Using PET-OMAD-S in UPET, we searched for the pressure at which ZrTi3Nb2N6 (P3m1) has a density of 7.20 g/cm³, within 0.01 g/cm³. Only 0, 4, 8 and 12 GPa are available as settings for the runs.

We started at 0 GPa. This gives 6.91 g/cm³. It is known that pressure raises the density. The result so far was too low, so the next setting was 4 GPa. This gave 7.01 g/cm³. A straight line through the last two runs points to about 11.6 GPa. The run at 12 GPa, the nearest setting, gives 7.20 g/cm³. This lies within the tolerance, which ends the search after three runs.